We are given 11 crystals of space group P-4m2 and need one with a maximum zone-centre phonon frequency without LO shift of 298.2 cm⁻¹, to within 20.0 cm⁻¹. Candidates are calculated one by one using SevenNet-0 in SevenNet 0.13.0. The mean nearest-neighbour distance of each candidate is known from earlier calculations and is listed in the table below.

```
candidate	mean nearest-neighbour distance (Å)
LuTaSe4	2.7506
ZrNbO4	2.0629
Th2BiPTe2	3.1702
GaInAs2	2.5555
FeCo3Ni3Pd	2.4888
AlPtMo6	2.5658
ZrHf3O8	2.0722
GaInN2	2.0419
VAl2Mo5	2.5387
WSiC2	1.9219
TiNbO4	1.9839
```

Since earlier results for crystals of space group P-4m2 show that a larger mean nearest-neighbour distance mostly comes with a lower maximum zone-centre phonon frequency without LO shift, the mean nearest-neighbour distance serves as a guide.

Starting with ZrNbO4, the calculation gives a maximum zone-centre phonon frequency without LO shift of 534.6 cm⁻¹. To bring the value down, VAl2Mo5 is calculated (mean nearest-neighbour distance 2.5387 Å, larger): 310.7 cm⁻¹. This is the crystal we were looking for, so the search ends.